The aim was a density of 4.430 g/cm³ for SiGe2C (P3m1), within 0.020 g/cm³, by varying the biaxial strain in the (0001) plane. Calculations used PBE in VASP. Only -1.5, 0, +1.5 and +3 % are available as settings for the runs.

At 0 %, the result is 4.547 g/cm³.

It is known that stretching a crystal usually lowers its density. The result so far was too high, so the next setting was +3 %. This gave 4.323 g/cm³.

A straight line through the last two runs points to about +1.6 %. The run at +1.5 %, the nearest setting, gives 4.434 g/cm³.

This is within the tolerance, and the search ends.